Tuning the band gap of BP (zinc blende) by shear strain ε_xy

At which shear strain ε_xy does the band gap of BP (zinc blende) come to 0.98 eV, within 0.01 eV? Calculations with PBEsol in the unnamed code are used to answer this. Only the following settings can be computed: 0, +0.29, +0.57, +0.86, +1.14, +1.43, +1.71 and +2 %.

Starting at 0 %, the result is 1.11 eV.

The first run used the setting at one end of the range. Its value was too high. Only settings on one side are left, so +1.14 % is next. It gives 0.94 eV.

A linear estimate based on the last two runs gives roughly +0.87 %. The next run uses +0.86 %, nearest to that, and yields 1.00 eV.

The target of 0.98 eV lies between the results for the neighbouring settings +0.86 % and +1.14 %. Neither result is within the tolerance, so the search ends without a match. The closest is +0.86 % at 1.00 eV, and linear interpolation places the target near +0.95 %.